Finding a crystal with a chosen Young's modulus among crystals of four elements

Which of these 13 crystals of four elements has a Young's modulus of 155.9 GPa, to within 7.0 GPa? To find out, we calculate the Young's modulus for one candidate at a time, using SevenNet-l3i5 in SevenNet. Here are the candidates together with their formation energies, taken from earlier calculations.

| candidate | structure | formation energy (eV/atom) |
|---|---|---|
| HfCr2CN2 | I4/mmm | −0.5239 |
| LuRe2SiC | Cmcm | −0.4495 |
| Co2Ni2Si3Ge | Pm | −0.4631 |
| GaHgSbS | R3m | −0.2156 |
| Cu3Si2GeP6 | C2 | −0.1386 |
| MgZnAl4O8 | F-43m | −2.8091 |
| Zn2GePbO6 | R3 | −1.2538 |
| ZnCr4GeC2 | P-6m2 | −0.1772 |
| Ba2SrZr3O9 | P4/mmm | −3.2184 |
| ZnAl4SnO8 | C2/m | −2.1995 |
| WMoSi3Ge | Amm2 | −0.3246 |
| HfSi2GeO8 | P2 | −2.4410 |
| TiPbTeO2 | P4/mmm | −1.2797 |

Let us use what is already known about crystals of four elements. For these crystals, earlier results show that a higher formation energy mostly comes with a lower Young's modulus, and this helps us decide which candidate to try.

To begin, we calculate Ba2SrZr3O9 and obtain a Young's modulus of 217.6 GPa.

To bring the value down, a crystal with a higher formation energy is needed. HfSi2GeO8, with a formation energy of −2.4410 eV/atom, gives 212.0 GPa.

Since the value exceeds the target, the next candidate should have a higher formation energy. The calculation for Zn2GePbO6, whose formation energy is −1.2538 eV/atom, gives 159.8 GPa.

This matches the target of 155.9 GPa, so this crystal is the one we were looking for. The search took three runs.